The goal is the pressure at which CaCeFe2O6 (R32) has a density of 6.337 g/cm³, to within 0.010 g/cm³. Each run uses PBEsol in GPAW 26.7.0. Only 0, 2, 4 and 8 GPa are open to calculation.

Start at 2 GPa. This gives 6.124 g/cm³. So far the result is too low. We know that pressure raises the density. That points to 4 GPa, which gives 6.194 g/cm³. The linear estimate from the last two runs is about 8.1 GPa. We take 8 GPa, the nearest available, and obtain 6.334 g/cm³. Close enough to the target of 6.337 g/cm³. The search ends after three runs.